### Which of the crystals that contain strontium has the required maximum zone-centre phonon frequency without LO shift

This search covers 9 crystals that contain strontium. The goal is a maximum zone-centre phonon frequency without LO shift of 245 cm⁻¹ within 20 cm⁻¹, and candidates are calculated one after another using optB88-vdW in CP2K 2026.2.

The volumes per atom of the candidates, known from earlier calculations, are as follows:

```
candidate  structure  volume per atom (Å³)
SrSnO2          P4mm                 17.97
SrGa2         P6/mmm                 26.34
SrRuN2        P4/nmm                 14.69
SrCa2As2       P-3m1                 30.50
SrSiN2        P4/nmm                 12.95
Sr2PCl          R-3m                 30.06
Sr2MoO4       I4/mmm                 14.38
Sr2TiO4       I4/mmm                 13.87
SrHg2As2        R-3m                 28.36
```

Among crystals that contain strontium, a larger volume per atom has mostly gone with a lower maximum zone-centre phonon frequency without LO shift in earlier results, and this guides which candidate to try next.

We start with Sr2MoO4. It gives 650 cm⁻¹. Since the value is too high, the next choice is SrGa2, whose volume per atom of 26.34 Å³ is larger. It yields 241 cm⁻¹. This is close enough to the target, and the search among the candidates ends here after two runs.